Calculations with r2SCAN in the unnamed code are used to find the biaxial strain in the (100) plane at which the maximum zone-centre phonon frequency without LO shift of MoB (Cmcm) equals 639 cm⁻¹ within 4 cm⁻¹. Only the settings 0, +1.2, +2.4 and +3.6 % are available for calculation, and no values in between can be run.

The search begins at 0 %, with a result of 696 cm⁻¹. The search began at the limit of the available settings, and the result there was too high. With only one direction left open, the next run took +1.2 % and returned 667 cm⁻¹. Drawing a straight line through the last two results puts the target near +2.4 %. The run at +2.4 %, the nearest setting, gives 639 cm⁻¹. Since the result is within the tolerance, the search ends.

All runs are collected in the following table in the order they were carried out.

```
strain (%)  max. phonon at Γ, no LO shift (cm⁻¹)
0                                            696
1.2                                          667
2.4                                          639
```